Which of these 15 crystals of space group I-4m2 has an effective hole mass of 2.333 mₑ, to within 0.100 mₑ? We find out by calculating candidates one after another with PBE in GPAW.

Earlier calculations give the following minimum direct gap for each candidate.

| candidate | minimum direct gap (eV) |
|---|---|
| Ga2InN3 | 0.520 |
| ZrHfGe2O8 | 3.990 |
| CaMgNF | 0.978 |
| Al3AsP2 | 1.886 |
| Al3BiSb2 | 0.681 |
| TiSi2C3 | 0.856 |
| CsAlH4 | 4.509 |
| Al2InAs3 | 0.850 |
| YTaO4 | 3.038 |
| Al3As2P | 1.870 |
| HfSi2SnO8 | 2.663 |
| Al3SbAs2 | 1.100 |
| HfGeO4 | 2.964 |
| Al2InSb3 | 0.609 |
| Si2Ge | 0.615 |

The choice is guided by earlier results for crystals of space group I-4m2, where a larger minimum direct gap usually came with a larger effective hole mass.

1. For the first candidate, Ga2InN3, the effective hole mass is 0.169 mₑ.
2. That is too low, so we move to a crystal with a larger minimum direct gap: HfSi2SnO8, at 2.663 eV. It gives 2.398 mₑ.

This crystal fits the requirement, which wraps up the search after two runs.